The aim is to identify, among 12 scandium-doped crystals that contain titanium, one with a substitution energy of 0.21 eV within 0.05 eV, and to this end the candidates are calculated one at a time with MACE-MPA-0 in MACE 0.3.16. For each of the candidates, the distance to the site's neighbours is known from previous calculations, as summarised in the table that follows.

| candidate | crystal structure | defect | mean distance to neighbours (Å) |
|---|---|---|---|
| Zr2HfTiSi4 | Pm | Sc-doped, cell of 32 atoms | 2.726 |
| Ti | hcp | Sc-doped, cell of 36 atoms | 2.939 |
| HfTi2C3 | P-3m1 | Sc-doped, cell of 24 atoms | 2.295 |
| TiTaSi2Ge2 | C2 | Sc-doped, cell of 36 atoms | 2.927 |
| TiAl | WC type | Sc-doped, cell of 36 atoms | 2.927 |
| Hf4TiC5 | R-3m | Sc-doped, cell of 30 atoms | 2.338 |
| TiSiC2 | R3m | Sc-doped, −1% biaxial strain in the (0001) plane, cell of 64 atoms | 2.200 |
| TiAl6W | P4/mmm | Sc-doped, cell of 32 atoms | 2.814 |
| Ti4Co4SbAs3 | P-43m | Sc-doped, cell of 24 atoms | 2.571 |
| TiB2 | P6/mmm | Sc-doped, cell of 24 atoms | 2.416 |
| TiSi | Cmmm | Sc-doped, cell of 32 atoms | 2.816 |
| TiSi2 | Fddd | Sc-doped, cell of 36 atoms | 2.735 |

Earlier results for scandium-doped crystals that contain titanium show that those with a larger distance to the site's neighbours mostly have a lower substitution energy, and this trend guides the choice of candidates. The search opens with Sc-doped TiSiC2, for which the substitution energy comes to 0.41 eV. Because the value exceeds the target, Sc-doped HfTi2C3 is tried next, since its distance to the site's neighbours of 2.295 Å is larger. It returns 1.03 eV. The result for Sc-doped HfTi2C3 moved away from the target, contrary to the rule of thumb, which shows that the distance to the site's neighbours is not all that counts. The search nevertheless continues. With the value too high, the next choice is Sc-doped TiAl6W, which has a larger distance to the site's neighbours of 2.814 Å and gives 0.36 eV. The result is too high, so a candidate with a larger distance to the site's neighbours is needed, and Sc-doped TiTaSi2Ge2, at 2.927 Å, gives -0.17 eV. A linear estimate from the two latest results gives a distance to the site's neighbours of about 2.846 Å for the target, and Sc-doped TiSi, which at 2.816 Å comes nearest among the remaining crystals, gives 0.18 eV. This crystal is therefore the one that was sought, and the search ends here.